## Locating a target effective hole mass among crystals of space group P-6m2

The question here is which of 16 crystals of space group P-6m2 has an effective hole mass of 1.53 mₑ, within 0.08 mₑ. The effective hole mass is calculated with PBEsol in VASP, one candidate at a time.

The following table gives the band gap of the candidates, as found in earlier calculations.

```
candidate,band gap (eV)
In3IBr2,0.72
LuY2ScO6,3.03
Sc5InN6,1.02
Al2GaInN4,1.33
Y2AlGaO6,2.94
Sc5GaN6,0.90
RbSr2AsI2,0.82
Sc7GaN8,0.73
La2ScAlO6,3.19
Al5GaN6,2.61
SrTi2PbO6,1.62
CsZnSb,0.44
KMgScH6,0.85
CsSr2AsI2,0.59
LaScO3,1.47
Na3BrCl2,3.85
```

For crystals of space group P-6m2, a larger band gap mostly goes with a larger effective hole mass, as earlier results show. We use this to choose among the candidates.

Starting with SrTi2PbO6, we obtain 2.36 mₑ. The result is too high. Following the rule of thumb, we pick CsZnSb, which has a smaller band gap of 0.44 eV, and obtain 0.11 mₑ. The last two results, taken along a straight line, point to a band gap of about 1.18 eV. Among those left, Al2GaInN4 with 1.33 eV is nearest, and it gives 0.59 mₑ. The value lies below the target, so the next candidate should have a larger band gap. We choose LaScO3 (1.47 eV) and obtain 1.49 mₑ. This is the crystal we wanted, and the search ended after four runs.